Among 8 crystals of space group P-1, we look for one with a band gap of 5.963 eV, within 0.200 eV, calculating each candidate separately with r2SCAN in VASP. Structural relaxation was done beforehand, with PBE+D3(BJ). The table below lists the mean atomic mass of each candidate, which is already known.

| candidate | mean atomic mass (u) |
|---|---|
| LiAgAu2Br8 | 95.7 |
| AlInAg2Cl8 | 53.4 |
| ZrHfCl8 | 55.3 |
| LiAgAu2I8 | 127.0 |
| LiAgAu2Cl8 | 66.0 |
| In4P3Cl3 | 65.9 |
| InSbTe3 | 123.9 |
| Mg2BrCl3 | 39.1 |

The choice here is guided by earlier results for crystals of space group P-1: a higher mean atomic mass mostly comes with a smaller band gap.

The search begins with AlInAg2Cl8. Its band gap is 2.325 eV. The value falls short of the target, so the next choice is Mg2BrCl3, whose mean atomic mass is lower at 39.1 u. Its result is 5.912 eV. The result is close enough to 5.963 eV, so this crystal is the one the search was looking for.